# Tuning the density of CuBiS2 (Pnma) through the biaxial strain in the (001) plane

This page records a search for the biaxial strain in the (001) plane that gives CuBiS2 (Pnma) a density of 6.066 g/cm³, within 0.009 g/cm³. All runs were made with PET-OMat-S in UPET 0.3.1. Runs can be performed at the following settings only: 0, +1.2, +2.4 and +3.6 %.

A first run at +1.2 % gives 6.181 g/cm³. Because stretching a crystal usually lowers its density, a value that is too high indicates on which side the next setting should lie. The setting +2.4 % was taken and yielded 6.123 g/cm³.

Linear estimation from the last two runs points to about +3.6 %, so +3.6 % is used as the nearest setting. This yields 6.064 g/cm³. Since the tolerance is satisfied, the search stops at this point, after three runs.